Setting the volume per atom of SiO2 (P4_2/mnm) by share of Si replaced by Ge

The aim is to find the share of Si replaced by Ge at which SiO2 (P4_2/mnm) has a volume per atom of 9.29 Å³ within 0.08 Å³, using MACE-MPA-0 calculations in MACE 0.3.16. Runs are available only at 0, 25, 50, 75 and 100 %.

The first run, at 25 %, gives 8.49 Å³. Since the result lies below the target and the direction of change is not yet known, a second run follows at 75 %: 9.28 Å³. This is within the tolerance, and the search ends.